# Finding the biaxial strain in the (0001) plane that gives AlN (wurtzite) a chosen isotopically pure lattice thermal conductivity at 300 K

The aim here is to find the biaxial strain in the (0001) plane at which the isotopically pure lattice thermal conductivity at 300 K of AlN (wurtzite) reaches 335.74 W/(m K), to within 5.00 W/(m K). This was done with calculations using PBEsol in VASP 6.6.1. It should be said that runs could only be carried out at -2, -1, 0, +1 and +2 %, and no intermediate settings were considered.

The first run, at 0 %, gives 311.59 W/(m K). Since this is too low and a single run gives no direction, a second run followed at +1 %, giving 283.58 W/(m K). A straight line through the last two runs reaches the target at about −0.9 %. The nearest available setting is −1 %, which gives 338.01 W/(m K). This is within the tolerance, so the search ended here.

A summary of each run, in the sequence in which they were made, is given in the table below.

```
strain (%)  lattice thermal conductivity at 300 K, single isotopes (W/(m K))
0                                                                     311.59
1                                                                     283.58
−1                                                                    338.01
```